My target is a mean nearest-neighbour distance of 1.871 Å for SiC (wurtzite), with a tolerance of 0.002 Å. I vary the pressure and calculate each setting with MEAM in LAMMPS 22 Jul 2025. My runs are restricted to 0, 5, 10 and 15 GPa.

At 0 GPa I get 1.885 Å. The value so far was too high. Since pressure usually brings the atoms closer together, I moved to 10 GPa, on the side this points to, and obtained 1.860 Å. The linear estimate from the last two runs is about 5.6 GPa. At 5 GPa, the nearest setting I can use, the result is 1.872 Å. With that, the target of 1.871 Å is met within the tolerance, after three runs in total.